The task is to find which of 14 crystals that contain tantalum has a formation energy of −0.5215 eV/atom, within 0.1000 eV/atom. We shall calculate the formation energy with PBEsol in GPAW 26.7.0, taking one candidate after another.

The table below lists the volume per atom of each candidate, taken from earlier calculations.

```
candidate           structure  volume per atom (Å³)
Sr2TaAlO6               Fm-3m                 11.80
TiTa2C2                  R-3m                 12.19
ScTaNb2Mn2               Imm2                 15.88
TaCo6Ge6               P6/mmm                 12.58
TaNb4C2N3               P-6m2                 10.86
TaRuWMo                 F-43m                 15.44
TaNiSi           half-Heusler                 14.76
Ti2TaNbSi4               Pmmm                 14.86
Ta4Nb2AsPC4                Cm                 13.89
TaSi5Ge6                P-4m2                 22.04
Ta3NbO10                   Cm                 13.79
TaCdO3       cubic perovskite                 12.68
MgZrTa2O8                  P2                 11.57
Ta2VC2                   R-3m                 11.74
```

Among crystals that contain tantalum, a larger volume per atom has mostly gone with a higher formation energy in earlier results, and this helps us decide what to try next. The first candidate is TiTa2C2. Its formation energy comes out as −0.7937 eV/atom. Since the value is too low, we look for a larger volume per atom. TaCdO3 has 12.68 Å³, and its result is −2.0000 eV/atom. The result for TaCdO3 has moved away from the target, against the rule of thumb, so volume per atom is not all that counts. We carry on with the search. We are below the target, so we go to ScTaNb2Mn2, whose volume per atom is larger at 15.88 Å³. This gives −0.0320 eV/atom. Using a linear estimate from the last two results, the target should lie at a volume per atom of about 15.08 Å³. The nearest candidate left is Ti2TaNbSi4, at 14.86 Å³, which gives −0.5052 eV/atom. That falls within the tolerance, so the search among the crystals is complete.